**Which strain along [100] under uniaxial stress gives InAlSb2 (P-4m2) the wanted transverse strain**

Target: a transverse strain of −0.196 % ± 0.030 % for InAlSb2 (P-4m2), by adjusting the strain along [100] under uniaxial stress. Calculations: PBE, GPAW 26.7.0. Runs are only possible at the settings -1, -0.5, +0.5 and +1 %.

We start at −0.5 % and obtain 0.129 %.

The value so far is too high. Since a crystal that is stretched in one direction usually shrinks across it, the next setting is +0.5 %, which gives −0.130 %.

Not far enough yet. Going further, to +1 %, gives −0.258 %.

The closest result is −0.258 % for +1 %, which is still outside the tolerance. Its neighbour setting gives a result on the other side of −0.196 %, so the target lies between +0.5 % and +1 %. A straight line through both results crosses the target at about +0.76 %.

The following table gives every run from this page in the order it was made.

| strain (%) | transverse strain (%) |
|---|---|
| −0.5 | 0.129 |
| 0.5 | −0.130 |
| 1 | −0.258 |